# Finding the biaxial strain in the (100) plane that gives In2O3 (Pbcn) a chosen density

Which biaxial strain in the (100) plane yields a density of 7.21 g/cm³ (within 0.01 g/cm³) for In2O3 (Pbcn)? We answer with PBE calculations in VASP. The set of possible settings consists of -1.5, -1, -0.5 and 0 % and nothing in between.

We start at 0 % and obtain 7.17 g/cm³. The current result is too low. We use the fact that stretching a crystal usually lowers its density and choose -0.5 % as the next setting. This run gives 7.20 g/cm³. With this run the target 7.21 g/cm³ is met within the tolerance. The search is complete after two runs.